**The biaxial strain in the (001) plane that gives TiW (Cmmm) a chosen volume per atom**

The task is to find the biaxial strain in the (001) plane that brings the volume per atom of TiW (Cmmm) to 16.26 Å³, within 0.03 Å³. Each run uses revPBE in SIESTA. Runs are possible at -2, -1, 0, +1 and +2 % only.

The initial setting is 0 %, and the result is 16.43 Å³. The current value is too high. It is known that stretching a crystal usually gives it more volume. This points the search to −1 %, and the run there gives 16.28 Å³. This result is close enough to 16.26 Å³, and the search ends after two runs.